**Which of the crystals that contain phosphorus has the wanted effective electron mass?**

Among 12 crystals that contain phosphorus, one with an effective electron mass of 0.517 mₑ, within 0.030 mₑ, is wanted. The calculations are done with rev-vdW-DF2 in Quantum ESPRESSO, candidate by candidate. The band gap of each candidate is known from earlier calculations and is listed below.

| candidate | structure | band gap (eV) |
|---|---|---|
| SiPbSbP | R3m | 0.4 |
| AlSiPS | P3m1 | 0.9 |
| PtSnP2Se6 | C2 | 0.6 |
| Ga2PI | R3m | 0.5 |
| PI3 | P6_3 | 1.8 |
| LiPO3 | R3m | 3.1 |
| PBr2 | P-1 | 1.8 |
| AlB3PN3 | P-6m2 | 0.4 |
| GaAsP2S6 | P2_1 | 0.9 |
| SiSnP2 | R3m | 0.5 |
| PF3 | P6_3 | 5.7 |
| GeSnPCl | Pmn2_1 | 0.9 |

We can narrow the search with a trend seen in earlier results for crystals that contain phosphorus: those with a larger band gap mostly also have a larger effective electron mass.

The first candidate is PBr2, with an effective electron mass of 1.050 mₑ. Too high. The next choice is AlB3PN3, with a smaller band gap of 0.4 eV, and it yields 0.318 mₑ. That is too low. Moving to a larger band gap, we take AlSiPS, whose band gap is 0.9 eV. Its result is 0.497 mₑ. The search ends here, as this crystal matches what we were looking for.